We ask what biaxial strain in the (0001) plane brings the minimum optical phonon frequency of LiAlO2 (R-3m) to 289.1 cm⁻¹, allowing a deviation of 1.0 cm⁻¹. The answer is sought through calculations with rigid-ion Morse in LAMMPS 22 Jul 2025. Only the settings -1, 0, +1 and +2 % are open to calculation, which means that the value in question has to be located within this fixed set.

Starting at 0 %, one obtains 297.9 cm⁻¹. The value is above the target, and a single run leaves open which way to go. A further run is therefore made at +1 %, with the result 289.1 cm⁻¹. This lies within the tolerance, and the search ends here.